The task is to find a crystal with a refractive index of 2.803, within 0.040, among 12 crystals that contain scandium. Calculations run one by one with r2SCAN in the unnamed code. Earlier calculations give the minimum direct gap for every candidate. These values are listed here.

| candidate | structure | minimum direct gap (eV) |
|---|---|---|
| YSc2AlN4 | R3m | 1.75 |
| LaScSe3 | Pnma | 1.64 |
| ScCuS2 | I-42d | 1.51 |
| Sr2ScNbO6 | Fm-3m | 3.27 |
| Sc3AlGaN5 | Imm2 | 1.47 |
| Na3Y2ScO6 | C2/m | 5.03 |
| ScAl2N3 | P3m1 | 3.34 |
| Sc2SiSnO7 | Cm | 4.83 |
| ScGaO3 | R3c | 4.73 |
| YSc2InN4 | R3m | 1.92 |
| Sc2InN3 | Immm | 2.08 |
| Sc3AlBN5 | Cm | 1.59 |

Guide for this search: among crystals that contain scandium, those with a larger minimum direct gap mostly have a lower refractive index. This comes from earlier results. First: Sr2ScNbO6. Result: 2.118. The result is below the target. Sc3AlGaN5 has a smaller minimum direct gap (1.47 eV) and is tried next. It gives 2.828. The target was 2.803. This crystal meets it. No further candidates are needed.